Goal: a mean nearest-neighbour distance of 2.5821 Å for In5SbP4 (I-4m2), within 0.0006 Å, by adjusting the strain along [100] under uniaxial stress. Calculations: PET-MAD-S 1.6+D3(BJ), UPET 0.3.1. I have -2, -1, 0, +1 and +2 % to choose from when setting up runs, and nothing in between.

I began with +1 % and got 2.5806 Å.

The result so far is too low. Since stretching a crystal usually moves its atoms apart, I moved to +2 %, which gives 2.5820 Å. The target of 2.5821 Å is met within the tolerance, and the search stops.